**Target effective electron mass: a search over crystals of three elements**

Which of 9 crystals of three elements has an effective electron mass of 0.349 mₑ, within 0.020 mₑ? The effective electron mass is calculated one candidate at a time with PBE in the unnamed plane-wave code. The table below lists the minimum direct gap of each candidate from earlier calculations.

```
candidate  structure  minimum direct gap (eV)
Mg4Zn3O7        C2/m                    2.734
Mg3CdO4         P3m1                    1.254
Na3BiO4        I-42m                    1.575
Sc3GaN4        P-43m                    1.944
SiGeO4            C2                    4.193
AlGa5N6           Cm                    2.036
YAlO3         I4/mcm                    3.716
YAlP2           P3m1                    1.650
Ga2CdTe4         I-4                    1.054
```

The choice is guided by earlier results for crystals of three elements. In these, the effective electron mass is mostly larger where the minimum direct gap is larger. A first calculation on Na3BiO4 gives 0.520 mₑ. This is too high. A crystal with a smaller minimum direct gap is next: Ga2CdTe4, with 1.054 eV. It gives 0.113 mₑ. From a straight line through the last two points, the target lies near a minimum direct gap of 1.356 eV. We take Mg3CdO4, at 1.254 eV, and get 0.329 mₑ. This meets the target of 0.349 mₑ. The search ends here.